This example searches 12 films with (110) faces that contain tellurium for an ionisation energy of 5.775 eV, within 0.050 eV. Using the unnamed code with r2SCAN, we calculate the candidates one by one. For each candidate, the mean nearest-neighbour distance is known from earlier calculations:

```json
[
  {"candidate": "MgZnTe2(110)", "crystal structure": "I-42d", "film": "11.1 Å", "mean nearest-neighbour distance (Å)": 2.65},
  {"candidate": "ZnBeTe2(110)", "crystal structure": "I-42d", "film": "4.1 Å", "mean nearest-neighbour distance (Å)": 2.42},
  {"candidate": "AuSbTe(110)", "crystal structure": "C2/c", "film": "8.4 Å", "mean nearest-neighbour distance (Å)": 2.70},
  {"candidate": "HgZnTe2(110)", "crystal structure": "I-42d", "film": "8.9 Å", "mean nearest-neighbour distance (Å)": 2.65},
  {"candidate": "CdPb4Te5(110)", "crystal structure": "I4/m", "film": "7.1 Å", "mean nearest-neighbour distance (Å)": 2.94},
  {"candidate": "Mg5Zn5Te6S4(110)", "crystal structure": "–", "film": "11 Å, S at the surface", "mean nearest-neighbour distance (Å)": 2.49},
  {"candidate": "SrCaTe2(110)", "crystal structure": "P4/mmm", "film": "19.4 Å", "mean nearest-neighbour distance (Å)": 3.23},
  {"candidate": "GeSn4Te5(110)", "crystal structure": "I4", "film": "13.9 Å", "mean nearest-neighbour distance (Å)": 2.92},
  {"candidate": "In2GeTe(110)", "crystal structure": "I-42d", "film": "9.0 Å", "mean nearest-neighbour distance (Å)": 2.69},
  {"candidate": "Mg5Zn5Te6Se4(110)", "crystal structure": "–", "film": "11 Å, Se at the surface", "mean nearest-neighbour distance (Å)": 2.55},
  {"candidate": "HgTe(110)", "crystal structure": "zinc blende", "film": "6.9 Å", "mean nearest-neighbour distance (Å)": 2.79},
  {"candidate": "Ga2GeTe(110)", "crystal structure": "I-42d", "film": "4.2 Å", "mean nearest-neighbour distance (Å)": 2.48}
]
```

In earlier results for films with (110) faces that contain tellurium, the mean nearest-neighbour distance and the ionisation energy have mostly moved in opposite directions, so that a larger mean nearest-neighbour distance usually means a lower ionisation energy. We follow this pattern when choosing the next candidate.

Our first choice is SrCaTe2(110), and its ionisation energy turns out to be 4.746 eV. That is too low, so the next candidate should have a smaller mean nearest-neighbour distance: AuSbTe(110), at 2.70 Å. It gives 5.019 eV. Below the target: a smaller mean nearest-neighbour distance is needed, and ZnBeTe2(110), at 2.42 Å, gives 5.809 eV. With this result the search ends: this crystal is the one that was looked for.